Using HISS in the unnamed plane-wave code, we look for the biaxial strain in the (001) plane that brings the band gap of ZnPbP2 (I-42d) to 0.93 eV, allowing a tolerance of 0.01 eV. No settings other than 0, +1, +2 and +3 % were considered in the runs.

At 0 %, the initial run returns 0.99 eV.

With the extreme setting already giving too high a value, the search can only proceed in one direction. The next run therefore uses +2 %, and the value it gives is 0.81 eV.

The last two runs, joined by a straight line, point to roughly +0.7 %. At +1 %, the closest setting available, the value is 0.93 eV.

This meets the target of 0.93 eV within the tolerance, which concludes the search after three runs.